**Si3Ge3SnC (Amm2): reaching a target density by varying the share of Si replaced by Pb**

For Si3Ge3SnC (Amm2), the task is to find the share of Si replaced by Pb at which the density comes to 5.8 g/cm³, give or take 0.1 g/cm³. The runs were done with PBEsol in the unnamed plane-wave code. Keep in mind that we can only run the calculations at 0, 33.3, 66.7 and 100 %, so the answer has to be one of those settings.

At 66.7 %, the starting point, the result is 6.7 g/cm³. That lies above the target, and from one run there is no way to know the right direction. So I checked 100 %, and it gives 7.4 g/cm³. The last two points, joined by a straight line, hit the target at about 24 %. The nearest setting to that is 33.3 %, which comes out at 5.8 g/cm³. This result is within the tolerance, which ends the search.